### Search for a target net spin moment per atom among crystals that contain indium

Calculations with LDA in CP2K determine the net spin moment per atom of 9 crystals that contain indium, one at a time, until one comes to 0.981 μB, within 0.030 μB.

For each candidate, the mean nearest-neighbour distance is known from earlier calculations:

```
candidate,structure,mean nearest-neighbour distance (Å)
InCuSn2O6,Amm2,1.9818
InNiBr3,Pnma,2.6030
MnInF4,P-43m,1.9450
InFeH2O4,Amm2,1.5928
InMoO4,Cmmm,1.9704
InCuSnO4,Imma,2.0450
CrInBr3,P2_1/c,2.6209
Mg2MnIn,Heusler,2.9187
AlInCu2Sn2O8,C2/m,1.9784
```

Earlier results for crystals that contain indium show that those with a larger mean nearest-neighbour distance mostly have a larger net spin moment per atom. This trend guided the choice of candidates. First, InNiBr3 is calculated: 0.390 μB. Too low, so the search moves to a larger mean nearest-neighbour distance. Mg2MnIn, with 2.9187 Å, gives 0.976 μB. The search ends with this crystal, which meets the target of 0.981 μB after two runs.